Using r2SCAN in VASP, we search for the strain along [010] under uniaxial stress at which the volume per atom of Ca3GeS (Imma) equals 28.04 Å³ to within 0.04 Å³. The only settings at which we can run the calculation are -4.5, -3, -1.5 and 0 %.

Starting at 0 %, we obtain 28.56 Å³.

So far the result is too high. Physics tells us that stretching a crystal usually gives it more volume, and following that hint we move to -3 %, where the value comes out at 28.05 Å³.

The result therefore lies close enough to the target of 28.04 Å³, and we stop after two runs.